## Pressure and the volume per atom of Cr3MoO8 (Cmmm)

Calculations with SevenNet-0 in SevenNet 0.13.0 were used to find at which pressure the volume per atom of Cr3MoO8 (Cmmm) came to 10.543 Å³, within 0.020 Å³. Runs were possible only at 0, 1.5, 3 and 6 GPa.

The first run, at 0 GPa, gave 10.654 Å³.

At this point the result was too high. It is known that pressure lowers the volume per atom, so the search moved to 1.5 GPa. This gave 10.555 Å³. That value was close enough to 10.543 Å³, and the search stopped there, having taken two runs.